**Searching crystals of space group P2_1/c for a given longitudinal speed of sound**

Target: a longitudinal speed of sound of 7.32 km/s, within 0.10 km/s. Candidates: 8 crystals of space group P2_1/c. Method: PBEsol in VASP 6.6.1, one calculation at a time.

The mean atomic mass is known for all of them. It is listed below.

| candidate | mean atomic mass (u) |
|---|---|
| HfSe2 | 112.1 |
| MgAs4 | 64.8 |
| ZrSnO4 | 45.7 |
| Ag2Te | 114.4 |
| Ca2ZrSnS6 | 48.2 |
| BaLa2ZrO6 | 60.2 |
| RuAsS | 69.4 |
| CdP4 | 47.3 |

For crystals of space group P2_1/c, a higher mean atomic mass mostly goes with a lower longitudinal speed of sound. We use this to pick the next candidate.

The first candidate is BaLa2ZrO6. Its longitudinal speed of sound comes out at 5.02 km/s. Since the result is too low, the next candidate has a lower mean atomic mass. This is ZrSnO4, with 45.7 u. Its result: 7.32 km/s. This is the crystal that was sought.